Which of 11 crystals that contain zirconium has a formation energy of -2.8167 eV/atom (tolerance 0.1000 eV/atom)? Candidates are evaluated sequentially with PBE in Quantum ESPRESSO.

From earlier calculations, the candidates have the following mean nearest-neighbour distances:

```
candidate           mean nearest-neighbour distance (Å)
ZrHfN2 (P-6m2)                                     2.28
ZrSnPb2O6 (P4mm)                                   2.16
Zr3Ti2N5 (C2/m)                                    2.19
Cs2ZrAsP (Immm)                                    2.98
Zr2Ni (I4/mcm)                                     2.71
ZrTiW2C4 (C2/m)                                    2.16
BaZrAl2O6 (P4/mmm)                                 2.02
SrZrO3 (I4/mcm)                                    2.21
Zr2SiGeO8 (Cmm2)                                   1.89
ZrSiO4 (P-3m1)                                     1.75
ZrRuP (P-62m)                                      2.55
```

For crystals that contain zirconium, a higher formation energy is mostly found together with a larger mean nearest-neighbour distance, according to earlier results. Candidates are chosen accordingly. The first candidate, Cs2ZrAsP, gives a formation energy of -0.2757 eV/atom. Since the result is too high, the next candidate has a smaller mean nearest-neighbour distance. ZrSnPb2O6, with 2.16 Å, gives -1.9223 eV/atom. The next candidate, Zr2SiGeO8, has a smaller mean nearest-neighbour distance of 1.89 Å, chosen because the last result was too high. Its result is -2.6001 eV/atom. From a linear fit to the last two results, the target corresponds to a mean nearest-neighbour distance near 1.80 Å. ZrSiO4, at 1.75 Å, is calculated next: -2.8539 eV/atom. This is the crystal that was sought, and the search ends.